Which of the crystals with the rock-salt structure that contain carbon has the wanted longitudinal speed of sound?

To find which of 9 crystals with the rock-salt structure that contain carbon has a longitudinal speed of sound of 12.0 km/s within 0.2 km/s, we run PET-MAD-S 1.6 calculations in UPET, one candidate at a time.

The volume per atom of every candidate is already known from earlier calculations. The table below collects these values.

| candidate | volume per atom (Å³) |
|---|---|
| TiC | 10.251 |
| ZrC | 13.176 |
| InC | 13.704 |
| TaC | 11.101 |
| ScC | 12.836 |
| SnC | 13.354 |
| NbC | 11.392 |
| SiC | 8.206 |
| HfC | 12.499 |

Among crystals with the rock-salt structure that contain carbon, earlier results indicate that the volume per atom and the longitudinal speed of sound tend to move in opposite directions. This is used to guide the choice. The search opens with NbC, and its longitudinal speed of sound is 6.8 km/s. With the result below the target, we try SiC, whose volume per atom of 8.206 Å³ is smaller. Its result is 12.0 km/s. So this crystal is the one sought, found in two runs.